### Exercise: screening crystals that contain gallium by formation energy

Problem: among 11 crystals that contain gallium, find one with a formation energy within 0.040 eV/atom of -1.116 eV/atom. Method: PET-OMat-S, in UPET, calculating one candidate after another. We start from known values. The mean nearest-neighbour distance of each candidate has been calculated before, and the table shows the results.

\begin{tabular}{lrr}
\hline
candidate & structure & mean nearest-neighbour distance (Å) \\
\hline
Zr2GaInN4 & Cmmm & 2.265 \\
ScGaN2 & R3m & 2.012 \\
AlGaNi2Cu2Ru2 & P4mm & 2.509 \\
GaB4P5 & Cm & 2.010 \\
AlGa2In3Te4S4 & Pm & 2.590 \\
Ga6Si2B & P-62m & 2.597 \\
Al4GaBN6 & Cm & 1.796 \\
Al3GaFeNi3 & P4mm & 2.487 \\
GaIn3P4 & Cm & 2.481 \\
LiGaTe2 & P3m1 & 2.790 \\
AlGa5Sb6 & Pm & 2.691 \\
\hline
\end{tabular}

Earlier calculations on crystals that contain gallium show that the formation energy mostly increases with the mean nearest-neighbour distance. This rule, which we apply only to crystals that contain gallium, guides the choice.

A calculation for AlGa5Sb6 comes first and yields -0.142 eV/atom. We are above the target, so we move to ScGaN2, with a smaller mean nearest-neighbour distance of 2.012 Å. Its result is -1.015 eV/atom. Drawing a straight line through the last two points, we expect the target near a mean nearest-neighbour distance of 1.933 Å. The closest remaining candidate is GaB4P5, at 2.010 Å, which yields -0.298 eV/atom. Here the guide fails, since GaB4P5 moved away from the target. The mean nearest-neighbour distance is only part of the story, so we keep searching. We are above the target, so we move to Al4GaBN6, with a smaller mean nearest-neighbour distance of 1.796 Å. Its result is -1.115 eV/atom. Since this crystal meets the target, the search is finished after four runs.